The question is which of 11 single layers has an effective hole mass of 2.42 mₑ, to within 0.09 mₑ. We answer it with LDA calculations in GPAW, one candidate at a time.

We collect the minimum direct gap of the candidates, taken from earlier calculations, in the following table.

```
candidate  minimum direct gap (eV)
HfBr2                        0.811
GaSe                         2.286
Sc2SnTe4                     0.818
Sn2TeSe                      0.482
AlSe                         2.593
PbI2                         2.764
SnS                          1.242
SnSe                         0.541
CdSnSe2                      1.684
TiBr2                        0.416
Ba2GeSnS4                    0.570
```

In earlier results for single layers, the effective hole mass is mostly larger where the minimum direct gap is larger. This guides which candidate we examine next. We start with Ba2GeSnS4, whose effective hole mass comes out at 0.31 mₑ. The value falls short of the target, and we choose AlSe, whose minimum direct gap is larger at 2.593 eV. It gives 2.38 mₑ. This crystal meets the requirement, and no further candidates need checking.